# Which of the gallium-doped crystals has the substitution energy we want

Which of these 11 gallium-doped crystals has a substitution energy of 0.31 eV, give or take 0.07 eV? We go through them one by one, computing the substitution energy with r2SCAN in GPAW 26.7.0. From earlier calculations we already know the distance to the site's neighbours of each candidate, which is listed here:

| candidate | crystal structure | defect | mean distance to neighbours (Å) |
|---|---|---|---|
| Si5Ge7 | P3m1 | Ga-doped, cell of 36 atoms | 2.4341 |
| Ru4Si3Ge | R3 | Ga-doped, cell of 32 atoms | 2.7387 |
| HfSiC2 | R3m | Ga-doped, cell of 28 atoms | 2.1553 |
| PdIrGe | P4/nmm | Ga-doped, cell of 24 atoms | 2.5044 |
| ZrSiC2 | R3m | Ga-doped, cell of 28 atoms | 2.1602 |
| NbSi3C4 | P3m1 | Ga-doped, cell of 32 atoms | 2.0324 |
| CdAs2 | I4_122 | Ga-doped, cell of 24 atoms | 2.6391 |
| SiGe7 | Amm2 | Ga-doped, cell of 32 atoms | 2.4508 |
| Ge4SnC | P3m1 | Ga-doped, cell of 24 atoms | 2.4097 |
| Ti3Al | P6_3/mmc | Ga-doped, cell of 24 atoms | 2.8450 |
| SiGe2 | Pm | Ga-doped, cell of 24 atoms | 2.4203 |

We lean on earlier results for gallium-doped crystals here, which show that those with a larger distance to the site's neighbours mostly have a lower substitution energy.

We start with Ga-doped Ru4Si3Ge, and its substitution energy comes out as −0.21 eV. We're below the target, so we pick Ga-doped PdIrGe, whose distance to the site's neighbours of 2.5044 Å is smaller. That gives 0.17 eV. A straight line through the last two results puts the target at a distance to the site's neighbours of about 2.4181 Å. Among the candidates left, Ga-doped SiGe2 comes nearest with 2.4203 Å, and it gives 0.28 eV. That matches the target of 0.31 eV, so this is the crystal the search was after.